The question here is which of 9 films that contain bromine has an electron affinity of 4.369 eV, within 0.100 eV, with the electron affinity calculated for one candidate at a time at the PBEsol level in VASP. Structural relaxation preceded the calculations and was performed with PBE. The table below lists the band gap of each candidate, taken from earlier calculations.

```
candidate	crystal structure	film	band gap (eV)
Cd3Br2F4(111)	–	10 Å, Br at the surface	2.0
RbKIBr(110)	P4/mmm	14.1 Å	3.9
KBrO3(11-20)	R3m	18.1 Å	4.1
CuAgBr2(11-20)	R3m	8.4 Å	1.0
TiBrCl(100)	P4/nmm	6.9 Å	0.4
Li5I3Br2(110)	–	11 Å, Br at the surface	3.3
Cs2BrCl(10-10)	R-3m	8.9 Å	3.2
KBr(001)	rock salt	16.8 Å	4.1
CsTlBrCl(110)	P4mm	3.4 Å	3.3
```

Among films that contain bromine, earlier results indicate that a larger band gap mostly goes together with a smaller electron affinity, which served as a guide in selecting the next candidate.

The search starts with CsTlBrCl(110), for which the calculation gives 1.988 eV. Because the last value is too low, CuAgBr2(11-20) is chosen next for its smaller band gap of 1.0 eV, yielding 4.317 eV. This crystal is therefore the one that was sought, and the search ended there.